Our task is to find, among 12 indium-doped crystals, a crystal whose substitution energy is 1.722 eV, within 0.200 eV. Each candidate is calculated in turn with SevenNet-0, using SevenNet 0.13.0. Earlier calculations have already provided the distance to the site's neighbours for all candidates. They are collected in the following table.

| candidate | crystal structure | defect | mean distance to neighbours (Å) |
|---|---|---|---|
| Sc2GeTe4 | I-4m2 | In-doped, cell of 35 atoms | 3.0983 |
| Mg2SiGeO6 | R3 | In-doped, cell of 40 atoms | 2.1408 |
| SrCdPI | Pmm2 | In-doped, cell of 32 atoms | 2.4944 |
| Al3Ga4As5P2 | R3m | In-doped, cell of 42 atoms | 2.6110 |
| AlGa5N6 | Cm | In-doped, cell of 48 atoms | 2.1207 |
| Si5Sn3 | R3m | In-doped, cell of 32 atoms | 2.6456 |
| TiRuO4 | Cmmm | In-doped, cell of 24 atoms | 2.1467 |
| GeSn3O8 | P2 | In-doped, cell of 24 atoms | 2.1818 |
| MgZn2CdS4 | R3m | In-doped, cell of 32 atoms | 2.5247 |
| Ba2SnO4 | Pbam | In-doped, cell of 28 atoms | 2.3144 |
| Si6GeSn | P-42m | In-doped, cell of 32 atoms | 2.5760 |
| Ni2Ge | P6_3/mmc | In-doped, cell of 36 atoms | 2.6373 |

Earlier results for indium-doped crystals show that those with a larger distance to the site's neighbours mostly have a lower substitution energy. We use this to guide the choice.

Our first candidate, In-doped Sc2GeTe4, has a substitution energy of −0.459 eV.

This is too low, so we turn to a crystal with a smaller distance to the site's neighbours: In-doped Ni2Ge, whose distance to the site's neighbours is 2.6373 Å. It gives 0.631 eV.

The last two results, joined by a straight line, reach the target at a distance to the site's neighbours of roughly 2.1759 Å. In-doped GeSn3O8, with 2.1818 Å, is the nearest candidate left, and its result is 1.359 eV.

Too low, then, and so the next candidate should have a smaller distance to the site's neighbours. We take In-doped AlGa5N6 (2.1207 Å) and find 1.664 eV.

That is close enough to the target of 1.722 eV, so this crystal is our answer.